We have 15 crystals that contain chlorine and want the one whose mean nearest-neighbour distance is 3.03 Å, give or take 0.06 Å. Each candidate is calculated separately with MACE-MPA-0+D3(BJ) in MACE 0.3.16.

Here are the candidates with their mean atomic mass, which is known beforehand.

```
candidate	mean atomic mass (u)
ZrHfCl8 (P2)	55.3
K4NaAgCl6 (Cmmm)	41.7
ZrHfCl8 (P-1)	55.3
Na2GaH4ClO4 (P4/nmm)	18.3
MnZnPCl (R3m)	46.7
Cs2Sn2Br3Cl3 (P-4m2)	84.9
Cs2BrCl (P4/mmm)	95.3
AgCl (wurtzite)	71.7
ZrTiCl8 (P-1)	42.3
LiH2ClO (Cmcm)	12.1
Mg2BrCl3 (Cm)	39.1
NbCl4 (C2/m)	46.9
Cd3HgBr3Cl5 (Cm)	79.6
AuCl3 (P2_1/c)	75.8
Bi4Se3SCl4 (Pm)	103.9
```

A rule of thumb from earlier work on crystals that contain chlorine: where the mean atomic mass is higher, the mean nearest-neighbour distance is mostly larger. This guides the choice here.

The first candidate is LiH2ClO, and its mean nearest-neighbour distance comes out at 1.44 Å. To bring the value up, the next candidate needs a higher mean atomic mass. That is Cs2Sn2Br3Cl3, with 84.9 u, which gives 3.05 Å. So this crystal is the one, found after two runs.